Using PBE in VASP 6.6.1, we searched for the pressure at which the lattice parameter c of FeNiAuPt (Pmmm) equalled 3.9597 Å within 0.0030 Å. Runs could be carried out only at 0, 2, 4 and 8 GPa, so the search was restricted to these settings.

The first run, at 0 GPa, gave 3.9873 Å. The result so far was too high. Since pressure usually shortens the lattice parameters, the next run used 2 GPa, which gave 3.9731 Å. A straight line through the last two runs reached the target at about 3.9 GPa. The nearest available setting was 4 GPa, which gave 3.9597 Å. This fell within the tolerance, so the search was complete after three runs.